We want to know at which share of Nb replaced by V the Young's modulus of NbB2 (P6/mmm) reaches 599 GPa, within 3 GPa. We answer this with PBEsol calculations in VASP 6.6.1. Runs are available at 0, 33.3, 66.7 and 100 % and at no other settings.

The search opens with a run at 33.3 %, which gives 536 GPa.

That is below the target. To learn which way to go we need a second point, and at 100 % the result is 598 GPa. The result is close enough to the target of 599 GPa, and no further runs are needed.